We look for the crystal among 15 crystals of three elements whose formation energy is -2.09 eV/atom, within 0.10 eV/atom, and calculate the formation energy of one candidate at a time with PBE in Quantum ESPRESSO.

The table below lists the mean atomic mass of each candidate, which is already known.

<table>
<tr><th>candidate</th><th>structure</th><th>mean atomic mass (u)</th></tr>
<tr><td>TiTaN2</td><td>P-6</td><td>64.21</td></tr>
<tr><td>Y2InN3</td><td>C2/m</td><td>55.78</td></tr>
<tr><td>Fe14CoPd</td><td>Pm-3m</td><td>59.20</td></tr>
<tr><td>Mg4Zn3O7</td><td>R-3m</td><td>28.95</td></tr>
<tr><td>VNiPd</td><td>Imm2</td><td>72.02</td></tr>
<tr><td>YNbO4</td><td>C2/c</td><td>40.97</td></tr>
<tr><td>NbMo5N6</td><td>P-3m1</td><td>54.72</td></tr>
<tr><td>Sb2AsP</td><td>R3m</td><td>87.35</td></tr>
<tr><td>Al2CoRu</td><td>P4/mmm</td><td>53.49</td></tr>
<tr><td>GaAlP2</td><td>P3m1</td><td>39.66</td></tr>
<tr><td>MnPtSb</td><td>half-Heusler</td><td>123.93</td></tr>
<tr><td>AlCo2Si2</td><td>P-3m1</td><td>40.20</td></tr>
<tr><td>CaTiO3</td><td>Cmcm</td><td>27.19</td></tr>
<tr><td>V4CN3</td><td>Pm-3m</td><td>32.23</td></tr>
<tr><td>K3SbSe4</td><td>R3c</td><td>69.37</td></tr>
</table>

The search draws on a trend among crystals of three elements: in earlier results, those with a higher mean atomic mass mostly show a higher formation energy.

1. The search starts with K3SbSe4, whose formation energy comes out at -0.86 eV/atom.
2. Too high, so we pick a crystal with a lower mean atomic mass. The choice is GaAlP2, at 39.66 u, which gives -0.53 eV/atom.
3. The result for GaAlP2 moves away from the target, against the rule of thumb, so the mean atomic mass is not all that matters. The search goes on. Since the value is too high, the search moves to CaTiO3, whose mean atomic mass is lower at 27.19 u. Its result is -3.14 eV/atom.
4. The linear estimate from the two latest results points to a mean atomic mass near 32.21 u. The closest remaining candidate is V4CN3, at 32.23 u, which yields -0.88 eV/atom.
5. That is too high, so the next candidate has a lower mean atomic mass: Mg4Zn3O7, at 28.95 u. It gives -2.08 eV/atom.

This meets the target of -2.09 eV/atom, so this crystal is the one sought.